This part of the data set records a search for the strain along [100] under uniaxial stress that brings the density of MgCu2SiSe4 (Pmn2_1) to 4.767 g/cm³, to within 0.004 g/cm³, using calculations with r2SCAN in VASP 6.6.1. Calculations in this data set can be run only at -4.5, -3, -1.5 and 0 %, and no intermediate settings are available.

A first calculation at -3 % returns 4.738 g/cm³.

The result up to here was too low. Given that stretching a crystal usually lowers its density, the appropriate next setting was -4.5 %, and it gave 4.765 g/cm³.

As this lies within the tolerance of the target, the search ended at this point.